The aim was to find the share of Te replaced by S at which the density of PbTe (rock salt) reached 8.04 g/cm³, within 0.03 g/cm³. This was answered with PBEsol calculations in Quantum ESPRESSO. The set of settings was fixed in advance at 0, 25, 50, 75 and 100 %, so runs could be made at these values only.

At 0 %, the first run gave 8.35 g/cm³. After the first run at an extreme setting gave a value that was too high, the search was limited to settings on one side. The result for 50 % was 8.02 g/cm³. That met the target of 8.04 g/cm³ within the tolerance, so the search stopped.